# MgSiO3 (Cmcm): the pressure required for a given band gap

The pressure at which the band gap of MgSiO3 (Cmcm) reaches 5.259 eV, within 0.010 eV, was determined by calculations with PBEsol in SIESTA. All structures used here had first been relaxed with HSE06. The answer has to be looked for among 0, 1.5, 3 and 4.5 GPa, since runs are possible at these settings only.

First, a run at 0 GPa was made, giving 5.011 eV. Since the first run already used an extreme setting and its value came out too low, the search could only continue in one direction. The next run was made at 1.5 GPa, which gave 5.097 eV. By a linear estimate through the last two runs, about 4.3 GPa would be needed. At 4.5 GPa, the nearest setting available, 5.262 eV was obtained. The target of 5.259 eV is met within the tolerance, so no further runs were needed.

The table below gives every run mentioned above, in the sequence in which it was carried out.

\begin{tabular}{lr}
\hline
pressure (GPa) & band gap (eV) \\
\hline
0 & 5.011 \\
1.5 & 5.097 \\
4.5 & 5.262 \\
\hline
\end{tabular}